We have 14 films with (10-10) faces that contain sulfur and want one with an ionisation energy of 6.044 eV, give or take 0.080 eV. The ionisation energy is calculated with r2SCAN, using VASP 6.6.1, for one crystal at a time. The following table gives the band gap for each candidate, as obtained in earlier calculations.

| candidate | crystal structure | film | band gap (eV) |
|---|---|---|---|
| MgPb3S4(10-10) | R-3m | 3.5 Å | 0.46 |
| ZnS(10-10) | wurtzite | 9.8 Å | 2.84 |
| CdS(10-10) | NiAs type | 6.6 Å | 1.25 |
| BeS(10-10) | wurtzite | 14.8 Å | 4.02 |
| Zn2CdHg3Se3S3(10-10) | P31m | 18.5 Å | 1.03 |
| Mg3Se2S(10-10) | P-3m1 | 9.8 Å | 1.08 |
| Mg2SnS3(10-10) | P-3m1 | 6.6 Å | 2.60 |
| MgCd5SeS5(10-10) | P31m | 12.4 Å | 2.27 |
| CdPbSeS(10-10) | P6_3mc | 10.7 Å | 1.84 |
| HgS(10-10) | wurtzite | 14.4 Å | 0.54 |
| MgZn3Cd2S6(10-10) | P31m | 17.6 Å | 2.64 |
| Zr2HfS6(10-10) | P-3m1 | 8.1 Å | 1.57 |
| Cd2SeS(10-10) | P6_3mc | 3.7 Å | 2.07 |
| MgS(10-10) | wurtzite | 13.9 Å | 3.87 |

Earlier results for films with (10-10) faces that contain sulfur show that those with a larger band gap mostly have a higher ionisation energy. We use this to guide the choice. We start with ZnS(10-10). Its ionisation energy is 6.213 eV. Since we are above the target, we move to a smaller band gap. The candidate is Mg2SnS3(10-10) (2.60 eV), and it gives 5.992 eV. This crystal is the one we were looking for, since its result lies within the tolerance of the target.